Searching among films that contain mercury for a target work function

Which of 12 films that contain mercury has a work function of 2.845 eV, to within 0.090 eV? To answer this, the work function is calculated with PBEsol in VASP 6.6.1 for one candidate at a time. Previous calculations supply the following values of the mean nearest-neighbour distance for the candidates.

| candidate | crystal structure | film | mean nearest-neighbour distance (Å) |
|---|---|---|---|
| KHg2(110) | – | 9 Å, Hg at the surface | 3.1511 |
| La3Cd4Hg2(11-20) | – | 8 Å, Cd at the surface | 3.0311 |
| Mg2Hg(100) | Pnma | 9.2 Å | 2.8826 |
| LaHg2(11-20) | P6/mmm | 7.5 Å | 3.0589 |
| Ti3Au4Hg2(001) | – | 13 Å, Hg at the surface | 2.8089 |
| Na2HgSn(110) | F-43m | 5.1 Å | 2.9693 |
| HgS(10-10) | P6_3mc | 10.8 Å | 2.4407 |
| Cd2Hg3(101) | – | 12 Å, Cd at the surface | 3.0752 |
| Mg6CdHg(10-11) | – | 7 Å, Hg at the surface | 2.9327 |
| RbHg2(100) | Imma | 10.6 Å | 3.2421 |
| YHg(110) | CsCl type | 13.0 Å | 3.1302 |
| HgPt3(111) | Cu3Au type | 9.3 Å | 2.7721 |

For films that contain mercury, earlier results suggest that a larger mean nearest-neighbour distance usually accompanies a smaller work function, and the candidates are chosen with this in mind.

For LaHg2(11-20), the first candidate, the calculation yields 3.827 eV. Since the value exceeds the target, the next candidate should have a larger mean nearest-neighbour distance. The choice falls on RbHg2(100) (3.2421 Å), which gives 2.814 eV. The result matches the target of 2.845 eV, so this crystal is the one sought.